We look for the biaxial strain in the (001) plane at which BaTi2O5 (C2/m) has an effective electron mass of 0.865 mₑ. A result within 0.009 mₑ of this counts as a match. All runs use PBE in VASP. The settings available to us are limited to -3, -1.5, 0, +1.5 and +3 %, so the search has to stay within these values.

As a starting point we choose +3 %, and the calculation gives 0.979 mₑ. With +1.5 %, the next run gives 0.916 mₑ. We chose this setting because the first run, made at one end of the range, gave a value that was too high, which leaves only the settings on one side. A linear estimate from the last two runs puts the target at about +0.3 %. The nearest setting we can use is 0 %, which gives 0.861 mₑ. That result lies within the tolerance, and we can stop here. The search took three runs.

For reference, here are all the runs from this example, listed in the order they were made.

```
strain (%)  electron mass (mₑ)
3                        0.979
1.5                      0.916
0                        0.861
```